Crystals that contain magnesium screened for a target effective hole mass

There are 11 crystals that contain magnesium to choose from. The aim is an effective hole mass of 0.763 mₑ, within 0.020 mₑ. Candidates are calculated one after the other with PBEsol in VASP. Each candidate's band gap is available from earlier calculations. These values appear in the table that follows.

\begin{tabular}{lrr}
\hline
candidate & structure & band gap (eV) \\
\hline
Mg2Zn2SeS3 & R3m & 1.748 \\
Cs4MgAs2Cl12 & R-3m & 3.095 \\
MgZnCdTe3 & P6\_3mc & 0.957 \\
MgZn3CdSe5 & R3m & 0.915 \\
MgCd5Se4S2 & P3m1 & 0.763 \\
NaLaMg4Sb4 & P2/m & 0.493 \\
MgZnCd2Se4 & P222\_1 & 1.108 \\
MgSiAsP & I2\_12\_12\_1 & 1.083 \\
MgZnCd2TeS3 & P1 & 1.339 \\
Mg2BeCd2HgSe6 & Pm & 1.019 \\
Cs2Mg2I3BrCl2 & Pm & 3.688 \\
\hline
\end{tabular}

For crystals that contain magnesium, earlier results indicate that the band gap and the effective hole mass tend to rise together. This informs which candidate to try. The first candidate is MgZnCd2TeS3. Its effective hole mass comes out as 0.322 mₑ. The result lies below the target. We therefore turn to a crystal with a larger band gap: Mg2Zn2SeS3, at 1.748 eV. Its value is 0.404 mₑ. Drawing a straight line through the last two points, we expect the target at a band gap of roughly 3.539 eV. We take Cs2Mg2I3BrCl2 (3.688 eV), the nearest remaining. The result is 0.768 mₑ. This is the crystal we were looking for.